### Searching crystals that contain gadolinium for a target volume per atom

The aim was to find, among 13 crystals that contain gadolinium, a crystal whose volume per atom equals 18.470 Å³ to within 0.500 Å³. Each candidate was calculated in turn using MACE-MPA-0 in MACE 0.3.16.

The mean atomic mass, which is already known for every candidate, is listed below.

\begin{tabular}{lr}
\hline
candidate & mean atomic mass (u) \\
\hline
LaGdGe2Sn2 (I-4m2) & 113.14 \\
GdSc4In3O12 (P3m1) & 43.68 \\
Gd2Al4Ga4Co (P4/mmm) & 69.11 \\
NaGdSeS (R3m) & 72.82 \\
Gd2O3 (Ia-3) & 72.50 \\
Gd3Sc4InO12 (P3m1) & 47.92 \\
LiGdSO (P4/nmm) & 53.06 \\
GdV2BiO8 (I-4m2) & 49.68 \\
GdAl7Au3 (R-3c) & 85.18 \\
GdB6 (Pm-3m) & 31.73 \\
GdPd3B (Pm-3m) & 97.46 \\
GdCo2Si2 (I4/mmm) & 66.26 \\
GdCdHg (P6\_3/mmc) & 156.75 \\
\hline
\end{tabular}

In previous work on crystals that contain gadolinium, crystals with a higher mean atomic mass were found for the most part to have a larger volume per atom. This observation informed the order in which candidates were examined. We began with LiGdSO, for which the volume per atom was calculated to be 16.391 Å³. With the result below the target, the search moved to GdCo2Si2, whose mean atomic mass is higher at 66.26 u, and obtained 14.975 Å³. Against expectation, GdCo2Si2 took the value further from the target. The mean atomic mass therefore does not determine the outcome on its own, and the search proceeded. Since the value was too low, GdAl7Au3 was calculated next, its mean atomic mass of 85.18 u being higher. The result was 18.264 Å³. As the value lies within the tolerance, this is the crystal sought, found after three runs.